Among 15 films that contain antimony, we seek one with a work function of 4.45 eV ± 0.04 eV, computing candidates in turn with PBE using VASP. The mean nearest-neighbour distance of each candidate is known from earlier calculations, as listed below.

| candidate | crystal structure | film | mean nearest-neighbour distance (Å) |
|---|---|---|---|
| PdBiSb(100) | P-1 | 8.0 Å | 2.734 |
| GaInSb2(010) | Cm | 5.8 Å | 2.938 |
| GdFe2Sb2(101) | I4/mmm | 3.8 Å | 2.611 |
| NiSb2(001) | Pnnm | 7.8 Å | 2.485 |
| BiSbTe2Se(010) | Cm | 6.4 Å | 2.819 |
| CaLaSb4(010) | – | 9 Å, La at the surface | 3.023 |
| NiSbS(001) | P2_13 | 6.0 Å | 2.354 |
| FeSb2(010) | Pnnm | 9.8 Å | 2.563 |
| InSb2P3(11-20) | P-6m2 | 7.0 Å | 2.519 |
| MnSb3P(110) | – | 8 Å, P at the surface | 2.494 |
| Fe2SnSb3(010) | – | 13 Å, Sn at the surface | 2.548 |
| MnSb4(110) | – | 8 Å, Sb at the surface | 2.698 |
| Ba4BiSb(100) | I4mm | 10.7 Å | 3.545 |
| AlSb(100) | I-4m2 | 5.5 Å | 2.910 |
| In2Sb3(10-11) | P-3m1 | 7.1 Å | 2.955 |

Guided by earlier results, in which films that contain antimony with a larger mean nearest-neighbour distance mostly show a smaller work function, the search proceeds accordingly.

MnSb4(110) is tried first, with a work function of 4.54 eV. Too high. A larger mean nearest-neighbour distance is needed, so PdBiSb(100) (mean nearest-neighbour distance 2.734 Å) is calculated, giving 4.45 eV. This crystal fulfils the requirement, and the search is complete after two runs.